## Finding the share of K replaced by Na that gives KAu2 (P6_3/mmc) a wanted lattice parameter a

Question: at what share of K replaced by Na is the lattice parameter a of KAu2 (P6_3/mmc) equal to 5.6382 Å, within 0.0060 Å? Method: PET-MAD-S 1.6 calculations with UPET. The choice is limited to 0, 25, 50, 75 and 100 %, the only settings at which runs can be made.

A first run at 0 % gives 5.6648 Å. The first result, taken at an end of the range, was too high. That leaves settings on one side only, so we go on with 25 %, which yields 5.6347 Å. The result is within the tolerance, so no more runs are needed. The search took two runs.